The task is to find the biaxial strain in the (0001) plane at which In2CuSnO6 (P-6m2) has a volume per atom of 12.98 Å³. A deviation of 0.01 Å³ is allowed. Each run uses CHGNet 0.3.0 in the chgnet package. Only a fixed set of settings is available. These are -1, -0.5, 0, +0.5 and +1 %.

A first run at 0 % gives 13.03 Å³. So far the result is too high. Since stretching a crystal usually gives it more volume, we move to −1 %. The result is 12.91 Å³. The last two runs give a linear estimate of about −0.42 %. The nearest available setting is −0.5 %. There we get 12.98 Å³. At −0.5 %, the result is 12.98 Å³. This lies within the tolerance. The search ends after three runs.